Question: which pressure gives CoAg (R-3m) a mean nearest-neighbour distance of 2.662 Å, to within 0.002 Å? Runs with VASP at the PBEsol level settle it. We can run at 0, 2, 4, 6 and 8 GPa and at no other setting.

First result: 2.671 Å, at 0 GPa. So far the result is too high, and pressure usually brings the atoms closer together. The search therefore moves to 4 GPa, with 2.652 Å. A straight line through the last two runs reaches the target near 1.9 GPa. The nearest available setting, 2 GPa, gives 2.661 Å. That is within tolerance, so no further run is needed. The search took three runs.